Adjusting the biaxial strain in the (001) plane to reach a set mean nearest-neighbour distance in Pb2SeS (Pmm2)

Using PBEsol in VASP, we determined the biaxial strain in the (001) plane required for the mean nearest-neighbour distance of Pb2SeS (Pmm2) to equal 2.99 Å within 0.01 Å. Runs are available at -4.5, -3, -1.5 and 0 % and at no other settings.

The search started at -3 %, where the value obtained was 2.91 Å. It is known that stretching a crystal usually moves its atoms apart. With the current value too low, the search moved to -1.5 %, where the result was 2.96 Å. The last two results, joined by a straight line, point to about -0.6 %. A calculation at the nearest available setting, 0 %, gave 3.00 Å. The result is within the tolerance, and no further runs were needed. In total the search took three runs.